Calculations with PBE in FLEUR MaX-R8.1 are used to find the biaxial strain in the (111) plane at which the minimum direct gap of Li2O (antifluorite) comes to 5.54 eV, allowing a deviation of 0.02 eV. Before these calculations, the structures were relaxed with a different method, PBEsol. Only the settings -1.2, 0, +1.2 and +2.4 % are accessible to calculation.

At 0 %, the starting point, the result is 5.43 eV. The result lies below the target. To establish which way to move, a second run is made at +2.4 %, yielding 5.09 eV. A straight line through the last two runs reaches the target at about -0.8 %. The nearest available setting is -1.2 %, which gives 5.54 eV. It agrees with the target of 5.54 eV within the tolerance, which concludes the search.